# A step-by-step search among crystals of three elements for a target band gap

The target is a band gap of 3.40 eV, with a tolerance of 0.10 eV. There are 9 crystals of three elements to choose from. We calculate them one at a time, with PBE0 in PySCF. All structures had been relaxed in advance. That relaxation used r2SCAN, a different method. Before starting, look at the mean atomic mass. The table gives it for all candidates.

```
candidate         structure  mean atomic mass (u)
SnPbO3     cubic perovskite                  74.8
SnPb3Se4               Pmm2                 132.0
Ga4PN3                P-43m                  44.0
HfTiO4                P-4m2                  48.4
ScIn3N4               Pm-3m                  55.7
PbTiO3     cubic perovskite                  60.6
SiGeO4                 Cmmm                  27.5
YPtSb          half-Heusler                 135.2
CsScI4                 Cmmm                 114.2
```

We can use earlier results for crystals of three elements. In these, a higher mean atomic mass usually comes with a smaller band gap. So the mean atomic mass helps us choose. Our first choice is HfTiO4. For it we obtain 4.66 eV. This result is too high. So we pick a crystal with a higher mean atomic mass. We choose SnPbO3, whose mean atomic mass is 74.8 u. It gives 3.39 eV. This crystal is the one we wanted. The search ends after two runs.